At which pressure does the volume per atom of LaZn2 (P6/mmm) reach 20.18 Å³, within 0.06 Å³? Calculations with PBEsol in VASP answer this. Calculations are available only at the following settings: 0, 1, 2, 3 and 4 GPa.

The search begins at 2 GPa, where the result is 20.76 Å³.

The value so far is too high. Since pressure lowers the volume per atom, the next setting should lie on the side this indicates, so we try 4 GPa. It gives 20.18 Å³. With this, the target of 20.18 Å³ is met within the tolerance, and the search is complete.